Here is how I searched the 12 crystals of two elements for one with a longitudinal speed of sound of 5.044 km/s, to within 0.300 km/s. Each longitudinal speed of sound was calculated separately with PW91 in VASP 6.6.1. For each candidate, the mean nearest-neighbour distance is known from earlier calculations. Here they are:

```
candidate	structure	mean nearest-neighbour distance (Å)
AlCo	CsCl type	2.4689
AlAs	wurtzite	2.4787
AuPt	P4/mmm	2.8461
SiSn5	P-3m1	2.7566
HfN	rock salt	2.2691
AlAs	zinc blende	2.4813
ScTe	NiAs type	2.9552
TiRu	CsCl type	2.6687
AlN	rock salt	2.0343
GeS	rock salt	2.7205
SiC	NiAs type	2.0416
SiC	rock salt	2.0305
```

Among crystals of two elements, a larger mean nearest-neighbour distance has mostly gone with a lower longitudinal speed of sound in earlier results, which helped decide which candidate to try.

1. The first candidate was TiRu, with a longitudinal speed of sound of 6.497 km/s.
2. Being too high, the result pointed to a crystal with a larger mean nearest-neighbour distance. That was AuPt, at 2.8461 Å, with a result of 3.447 km/s.
3. A linear estimate from the last two results gives a mean nearest-neighbour distance of roughly 2.7532 Å, so I took SiSn5, the nearest of those left at 2.7566 Å, and got 3.682 km/s.
4. That is too low, so next I took a crystal with a smaller mean nearest-neighbour distance: GeS, whose mean nearest-neighbour distance is 2.7205 Å. It gave 5.479 km/s.

After four runs, the search has come up empty. Going by the results so far and the rule we used to pick candidates, the crystal we want should have a mean nearest-neighbour distance between 2.7205 Å and 2.7566 Å, but none of the untried candidates falls in that range. The closest we got was GeS's, at 5.479 km/s.